TiNbAl6 (C2/m): search over biaxial strain in the (100) plane for a target mean nearest-neighbour distance

Question for this entry: at which biaxial strain in the (100) plane does the mean nearest-neighbour distance of TiNbAl6 (C2/m) come to 2.643 Å (within 0.006 Å)? I answer it with LDA runs in VASP 6.6.1. The settings open to me are -2, -1, 0, +1 and +2 %, and nothing else.

First setting tried: 0 %. Result: 2.673 Å. The current value is too high, and stretching a crystal usually moves its atoms apart. That points me to −2 %, which came out at 2.618 Å.

By a straight line through the last two results, the target lies at about −1.1 %. I ran the nearest setting, −1 %, and got 2.646 Å. Close enough to 2.643 Å. Search done.

For the record, these are all the runs in the order they were made.

| strain (%) | mean nearest-neighbour distance (Å) |
|---|---|
| 0 | 2.673 |
| −2 | 2.618 |
| −1 | 2.646 |